Calculations with r2SCAN in VASP 6.6.1 are used to find, among 16 films that contain bismuth, one whose ionisation energy equals 6.67 eV within 0.20 eV. One candidate is calculated at a time. For reference, the mean nearest-neighbour distances of the candidates, taken from earlier calculations, are as follows.

```
candidate,crystal structure,film,mean nearest-neighbour distance (Å)
CuBiSeO(100),P4/nmm,9.7 Å,2.30
CdBiS2Br(100),C2/m,13.3 Å,2.60
InBiTe2(11-20),R-3m,9.0 Å,3.01
Al2GaBi3(010),Imm2,13.5 Å,2.75
Na3Bi(0001),P6_3/mmc,14.4 Å,3.15
NaBiF4(11-20),R-3m,8.0 Å,2.24
NaBiF6(001),Fm-3m,13.0 Å,2.03
BiSI(010),Pnma,8.4 Å,2.68
Al2InBi2As(010),Cm,8.9 Å,2.58
CsNa2Bi(110),Heusler,11.5 Å,3.34
Na3BiO4(010),P2/c,13.4 Å,2.18
NbSi2BiO8(100),I-4m2,6.8 Å,1.71
BiVO4(001),I4_1/a,8.7 Å,1.83
Ba2TaBiO6(010),C2/m,9.1 Å,2.14
Bi2TeO2(101),I4/mmm,7.6 Å,2.34
KBiS2(11-20),R-3m,6.2 Å,2.86
```

In earlier results for films that contain bismuth, the ionisation energy was mostly lower when the mean nearest-neighbour distance was larger. This tendency is used to select among the candidates. Calculated first, InBiTe2(11-20) has an ionisation energy of 4.24 eV. Since the result is below target, Bi2TeO2(101) is chosen for its smaller mean nearest-neighbour distance of 2.34 Å. It gives 4.33 eV. Too low, so the search moves to a smaller mean nearest-neighbour distance. BiVO4(001), with 1.83 Å, gives 7.47 eV. A straight line through the last two results puts the target at a mean nearest-neighbour distance of about 1.96 Å. Of the remaining candidates, NaBiF6(001) comes nearest (2.03 Å) and gives 10.44 eV. Contrary to the tendency assumed, NaBiF6(001) gives a result further from the target. Other factors besides the mean nearest-neighbour distance evidently play a part. To bring the result down, a crystal with a larger mean nearest-neighbour distance is chosen, namely NaBiF4(11-20) at 2.24 Å, and it yields 6.68 eV. As the result falls within the tolerance, this crystal is the one the search was for.